The aim is to find, among 15 crystals of space group Fd-3m, one with an elastic constant C44 of 30.07 GPa (tolerance 4.00 GPa). Candidates are calculated one by one using PBE in the unnamed code. Previous calculations supply the mean nearest-neighbour distance of each candidate, shown in the table that follows.

| candidate | mean nearest-neighbour distance (Å) |
|---|---|
| TaAgO3 | 2.1274 |
| MnTe2 | 2.6907 |
| SnSe2 | 2.7509 |
| AgPO3 | 1.8761 |
| VAgO3 | 2.0106 |
| Rh | 2.6657 |
| Ge3N4 | 1.9454 |
| MnS2 | 2.3401 |
| MnSe2 | 2.4799 |
| Ge3P4 | 2.4319 |
| Pd | 2.7310 |
| Co | 2.4349 |
| Ti2C | 2.1063 |
| Ge2C | 2.2009 |
| MnO2 | 1.9187 |

Earlier results for crystals of space group Fd-3m show that those with a larger mean nearest-neighbour distance mostly have a lower elastic constant C44, and this guided the choice of candidates. First candidate: MnS2, 25.20 GPa. As the result falls short of the target, the next candidate has a smaller mean nearest-neighbour distance. TaAgO3 (2.1274 Å) yields 68.65 GPa. Too high. Moving to a larger mean nearest-neighbour distance, the search takes Ge2C, at 2.2009 Å, which returns 28.70 GPa. The result lies within the tolerance, which makes this the crystal being looked for.